Calculations with LDA in CP2K are used to find the thickness of a film with (10-10) faces that brings the work function of V2AlC (P6_3/mmc) to 4.51 eV, within 0.02 eV. The geometries come from an earlier relaxation with PBE. Calculations can be done at 5, 7.6, 10.1 and 12.6 Å and at no other setting.

A first calculation at 10.1 Å yields 4.03 eV. The result falls short of the target, and a single run gives no direction. A second run at 7.6 Å yields 4.18 eV.

Moving in the same direction, since the last step did not go far enough, the next run at 5 Å yields 4.51 eV. This agrees with 4.51 eV to within the tolerance, and the search is complete.

Every run described above is included in the table below, which keeps the order in which the runs were made.

```json
[
  {"thickness (Å)": 10.1, "work function (eV)": 4.03},
  {"thickness (Å)": 7.6, "work function (eV)": 4.18},
  {"thickness (Å)": 5, "work function (eV)": 4.51}
]
```